Finding the pressure at which HfSe2 (P4_2/nmc) reaches a target lattice parameter a

The question is at which pressure the lattice parameter a of HfSe2 (P4_2/nmc) reaches 4.581 Å, within 0.002 Å. We answer it with PBE calculations in CP2K. Any run has to use one of 0, 0.5, 1, 1.5 and 2 GPa. Settings in between are not available.

We start at 0 GPa and get 4.611 Å. We are too high at the moment. We know that pressure usually shortens the lattice parameters. That points to 0.5 GPa, which gives 4.603 Å. The linear estimate from the last two runs is about 1.87 GPa. The nearest setting we can use is 2 GPa: 4.580 Å. The result matches 4.581 Å within the tolerance, which ends the search after three runs.